To find out which biaxial strain in the (110) plane gives GaN (zinc blende) a minimum direct gap of 2.83 eV, within 0.03 eV, we carry out a series of HSE06 calculations in VASP 6.6.1. The crystal structures had been relaxed beforehand with r2SCAN. Calculations are available only at the following settings: -1.2, 0, +1.2 and +2.4 %.

We begin at +2.4 % and obtain 2.61 eV. The opening run was placed at the edge of the range of settings. Its result fell short of the target, which leaves only the settings on one side to explore. Moving to 0 % gives 3.04 eV. Drawing a straight line through the two most recent results, the target lies at roughly +1.2 %. At the nearest setting, +1.2 %, the result is 2.83 eV. This is close enough to 2.83 eV to end the search, which took three runs in total.